In this example, runs with HSE06@PBE in GPAW 26.7.0 are made at different settings of pressure until the band gap of AlP (zinc blende) lies within 0.01 eV of 2.20 eV. All calculations used structures previously relaxed with PBEsol. Only the settings 0, 1.5, 3 and 6 GPa can be computed.

Starting at 0 GPa, the calculation gives 2.31 eV. An extreme setting was used first, and the value it produced is above the target. Because no setting lies further out, the search proceeds inward to 3 GPa, which gives 2.26 eV. A linear estimate gives about 6.6 GPa. The next run uses the nearest available setting, 6 GPa, and yields 2.20 eV. The target is reached within the tolerance after three runs, and the search ends here.